The aim is to find the biaxial strain in the (010) plane at which the volume per atom of LiGaAsCl (I2_12_12_1) reaches 23.4 Å³, to within 0.1 Å³. Calculations with PBE in GPAW are used for this. Runs can be performed only at -2, -1, 0, +1 and +2 %.

The first run, at +1 %, gives 23.9 Å³. Because stretching a crystal usually gives it more volume, a value that is too high points towards -1 %. That setting yields 23.3 Å³. That is close enough to 23.4 Å³, and the search finishes here.